**The Debye temperature of crystals that contain tungsten and a search for a target value**

The task: among 10 crystals that contain tungsten, find one whose Debye temperature is 271.14 K, within 10.00 K. We run PET-OMat-S in UPET for one crystal at a time.

Here is the volume per atom of each candidate, as found in earlier calculations.

```
candidate	structure	volume per atom (Å³)
ZrHf2WC4	C2/m	11.99
V2CrWN2	P4mm	10.53
Zr4HfTi2WN8	I4/mmm	11.26
Nb2CrWN4	Amm2	10.25
Hf2WGeO8	P2	14.26
Cu7W	Fm-3m	12.63
WMoC	R3m	12.49
MgCdWGeO6	R3	12.96
Fe2WB4	Immm	8.32
Fe2WMoO8	P2	11.70
```

Earlier results give us a rule of thumb for crystals that contain tungsten. When the volume per atom is larger, the Debye temperature is mostly lower. This guides which candidate we try.

First up is MgCdWGeO6, with a Debye temperature of 371.99 K. The result is too high. We move to a larger volume per atom and take Hf2WGeO8 (14.26 Å³). It gives 264.48 K. So the search ends here, after two runs. This is the crystal we wanted.